For NiSi2 (fluorite), the pressure is adjusted until the maximum zone-centre phonon frequency without LO shift comes to 360 cm⁻¹, within 1 cm⁻¹. The maximum zone-centre phonon frequency without LO shift is calculated with PBEsol in the unnamed code. Runs are available only at 0, 2, 4, 6 and 8 GPa.

The first setting is 0 GPa. It gives 331 cm⁻¹. The starting setting was the most extreme one available. Its value fell short of the target. Settings on the far side do not exist, so the search moved the other way. With 4 GPa, the value is 346 cm⁻¹. A linear estimate from the last two runs puts the target near 7.7 GPa. The closest setting is 8 GPa, which gives 360 cm⁻¹. The search finished after three runs. The last result is within the tolerance.